Which share of Ni replaced by Co gives NiPt4 (I4/m) a lattice parameter a of 6.176 Å, within 0.001 Å? Each run is a SevenNet-l3i5 calculation in SevenNet. Only the settings 0, 33.3, 66.7 and 100 % are open for runs.

Run 1 at 100 % yields 6.186 Å.

The first run used a setting at one end of the available range, and its value came out too high. Only settings on one side remain, so the next run uses 66.7 %. It gives 6.176 Å.

This meets the target within the tolerance, and no further runs are needed.